### Selection from crystals of space group R3m that contain carbon on the basis of mean nearest-neighbour distance

We require a crystal, from 12 crystals of space group R3m that contain carbon, whose mean nearest-neighbour distance is 2.118 Å (tolerance 0.007 Å). Each candidate is calculated in turn with the unnamed plane-wave code at the r2SCAN level. The candidates and their known mean atomic masses are listed below.

| candidate | mean atomic mass (u) |
|---|---|
| Ta2Mo2C3 | 84.3 |
| HfTaC | 123.8 |
| TiWSiC | 68.0 |
| TiWCN | 64.4 |
| ZrVC | 51.4 |
| Al4GeC2 | 29.2 |
| Ta2AlC | 100.2 |
| Al4SnC2 | 35.8 |
| ZrMoSiC | 56.8 |
| Al4SiC2 | 22.9 |
| Ti2Si3Sn2C3 | 45.3 |
| SnC | 65.4 |

In crystals of space group R3m that contain carbon, earlier calculations show the mean nearest-neighbour distance tending to be larger when the mean atomic mass is higher. Candidates are chosen with this in mind. We began with ZrMoSiC, which gives 2.301 Å. Being too high, this points towards a lower mean atomic mass. The candidate Al4SiC2, with a mean atomic mass of 22.9 u, gives 2.119 Å. The result lies within tolerance of the target of 2.118 Å, so the search closes with this crystal.